For WMoSi3Ge (Pm), the aim is a strain normal to the plane of 1.0 %, within 0.1 %, by adjusting the biaxial strain in the (001) plane. Each run is calculated with PBEsol in VASP. Calculations are available only at -2, -1, +1 and +2 %.

The initial run at -1 % yields 0.4 %.

The result is too low, and because a crystal that is stretched in a plane usually gets thinner across it, the search moves to -2 %, where the value is 0.9 %. This lies within the tolerance, and the search ends after two runs.